In this example we want to find the strain along [1-100] under uniaxial stress at which the band gap of WS2 (P6_3/mmc) comes to 1.577 eV, within 0.004 eV. We answer this with calculations using HSE06+D3(BJ) in VASP. Before these calculations, the crystal structures had already been relaxed with a different method, r2SCAN+D3(BJ). Only -1, 0, +1 and +2 % are available as settings for the runs, and any answer must be chosen from among them.

We begin with a first run at 0 %, which gives 1.564 eV. The value is below the target. Since one run does not show the direction, we try +1 % next and get 1.548 eV.

A linear estimate from the last two runs points to roughly -0.8 %. The nearest setting we can use is -1 %, which gives 1.574 eV. The result lies within the tolerance, which means the search is finished. Reaching 1.577 eV took three runs.